Using PBE in SIESTA, we calculate the mean nearest-neighbour distance of one candidate at a time, looking among 9 crystals of four elements for one that gives 2.72 Å within 0.03 Å.

For every candidate, the mean atomic mass is already known. The table lists it.

```
candidate    structure  mean atomic mass (u)
Al2Ga2Sb3N          Pm                  71.6
BaCaW2S6        P4/mmm                  73.7
Si3Ge8SnPb2         Cm                  85.6
AlGa5Sb3P3          R3                  69.5
Ca2MgMoO6         I4/m                  29.6
CaFeCoSb2        I-4m2                  79.7
ScAl2GaO6           R3                  26.5
La2AuSi3Ge3       Amm2                  86.3
Zn4AuPd2Pt        Pmmm                 108.3
```

Earlier results tell us something helpful about crystals of four elements: those with a higher mean atomic mass mostly have a larger mean nearest-neighbour distance. We let this guide the search.

First up is BaCaW2S6, for which we obtain 2.56 Å. Since the value falls short, we look for a higher mean atomic mass. La2AuSi3Ge3 has 86.3 u, and its result is 2.62 Å. If the mean atomic mass and the result were linked by a straight line, the target would sit at about 107.3 u. We choose Zn4AuPd2Pt, whose mean atomic mass of 108.3 u is closest, and get 2.69 Å. We are now close enough to the target of 2.72 Å, and this crystal is the one we wanted.